HfNb2N3 (I4/mmm): finding the right strain along [001] under uniaxial stress for a target transverse strain

This search looks for the strain along [001] under uniaxial stress that brings the transverse strain of HfNb2N3 (I4/mmm) to -0.15 % (tolerance 0.03 %). Calculations use PET-MAD-S 1.6 in UPET. The available settings are limited to -2, -1, +1 and +2 %, and the answer must be sought among these.

We started at -1 % and got 0.17 %. With the value too high and knowing that a crystal that is stretched in one direction usually shrinks across it, we step over to +1 %. That run gives -0.15 %. That is within the tolerance, so the search stops here after two runs.